We wanted to find the thickness of a film with (0001) faces at which TaSi2 (P6_222) had a surface energy of 2.416 J/m², give or take 0.010 J/m². For that we ran PBEsol in GPAW. Only the settings 4.4, 6.6, 8.7 and 10.9 Å are admissible for the calculations.

The first run, at 10.9 Å, gave 2.619 J/m².

That first run, at the outermost setting, gave a value that was too high. Nothing lay past it, so we went the other way to 8.7 Å, and the result was 2.594 J/m².

We were moving the right way without getting there yet, so we pushed on to 4.4 Å and got 2.414 J/m².

This result was close enough to the target of 2.416 J/m², and the search ended after three runs.